### Searching crystals that contain silver for a wanted shear modulus

The task is to find which of 12 crystals that contain silver has a shear modulus of 14.7 GPa, within 2.0 GPa. For this, the shear modulus of one candidate after another is calculated with PET-OMat-S, using UPET 0.3.1.

For each candidate, the formation energy has been calculated before. The values are as follows.

| candidate | structure | formation energy (eV/atom) |
|---|---|---|
| CuAg3Pd2Sn2 | Amm2 | -0.155 |
| AgAuSn2 | P-6m2 | -0.100 |
| AlAgS2 | P3m1 | -0.695 |
| BaTiAg2S4 | I222 | -1.081 |
| AgAu2Pt3 | C2 | 0.016 |
| Ag3PbP7 | P2_1/m | -0.029 |
| NiAg | P-3m1 | 0.216 |
| Ni4CuAgSb2 | Pm | -0.001 |
| MgAg3 | Cu3Au type | -0.169 |
| Nb2Co2CuAg | Pmna | 0.195 |
| Al3FeNi3Ag | P4mm | -0.384 |
| AgHgPd2 | C2/m | -0.079 |

From earlier results it is known that, for crystals that contain silver, the shear modulus is mostly higher when the formation energy is higher. This rule, which is limited to crystals that contain silver, is followed here.

To begin with, the shear modulus of AgHgPd2 is calculated. It is 33.5 GPa.

A lower formation energy should bring the value down, so Al3FeNi3Ag is chosen, with -0.384 eV/atom. Its result is 62.3 GPa.

The result for Al3FeNi3Ag has moved away from the target, against the rule of thumb. So formation energy is not all that counts, and the search is continued. A lower formation energy should bring the value down, so BaTiAg2S4 is chosen, with -1.081 eV/atom. Its result is 14.3 GPa.

With this crystal the target is reached, so no further candidates need to be calculated.